Strain along [1-100] under uniaxial stress needed to reach a target uniaxial stress in InBO3 (R-3c)

For InBO3 (R-3c), the question is which strain along [1-100] under uniaxial stress gives a uniaxial stress of 2.553 GPa, within 0.500 GPa. Calculations with r2SCAN, run in VASP, are used to answer it. For this question, results exist at -2, -1, +1 and +2 % only.

Run one is made at +2 %. It gives 4.601 GPa.
The value so far is too high. Since more stretching needs more tensile stress, the next setting to try is +1 %, which gives 2.318 GPa.
Since this lies within the tolerance, the search is finished.
For reference, interpolating between the runs gives about +1.10 % as the setting for exactly 2.553 GPa.